## Finding the thickness of a film with (100) faces that gives WMoSi4 (C2/m) a chosen density of states near the Fermi level

For WMoSi4 (C2/m), the density of states near the Fermi level should reach 1.150 states/eV per atom, give or take 0.040 states/eV per atom. The setting varied is the thickness of a film with (100) faces, and each run uses LDA in Quantum ESPRESSO. Runs are available only at the following settings: 3.9, 7.8, 11.7 and 15.6 Å.

The search starts at 7.8 Å, which gives 0.502 states/eV per atom.

Since the result lies below the target and one run says nothing about the trend, a second run is made at 15.6 Å. It yields 0.297 states/eV per atom.

That moved away from the target. The next run therefore goes to the other side, to 3.9 Å, and gives 1.172 states/eV per atom.

That is within the tolerance, so the search ends here.